**Searching crystals of three elements for a target band gap**

Which of these 11 crystals of three elements reaches a band gap of 4.5 eV, to within 0.2 eV? To find out, we run PBEsol calculations in GPAW 26.7.0, one crystal after another. The table below lists the formation energy of each candidate, taken from earlier calculations.

| candidate | formation energy (eV/atom) |
|---|---|
| Pt3SiGe (Cmcm) | -0.579 |
| CdPbSe2 (P4/mmm) | -0.449 |
| PtSn3S8 (R-3m) | -0.461 |
| GeSn2Pb (P-4m2) | 0.135 |
| TiTa3O8 (P2/m) | -2.768 |
| Mg4As2S (P-6m2) | -0.637 |
| Rb2ZrF6 (P-3m1) | -3.420 |
| CaMgO2 (R-3m) | -2.818 |
| Ga5SbAs4 (Cm) | -0.260 |
| AlCuF4 (Cmmm) | -2.509 |
| In3Ni2Au (Cmmm) | -0.222 |

Previous results for crystals of three elements show band gap mostly decreasing as formation energy increases, so the candidates are chosen with that in mind. We start with GeSn2Pb, which gives 0.0 eV. Below target. Going to a lower formation energy, we calculate AlCuF4 (-2.509 eV/atom) and get 0.5 eV. Since we fell short, the next choice is Rb2ZrF6, with a lower formation energy of -3.420 eV/atom. Its result is 7.0 eV. Going by a straight line through the last two points, the target should sit at a formation energy of about -3.070 eV/atom. The best match still available is CaMgO2, with -2.818 eV/atom. Its result is 4.4 eV. That matches 4.5 eV within the tolerance, so this crystal is the one, found after four runs.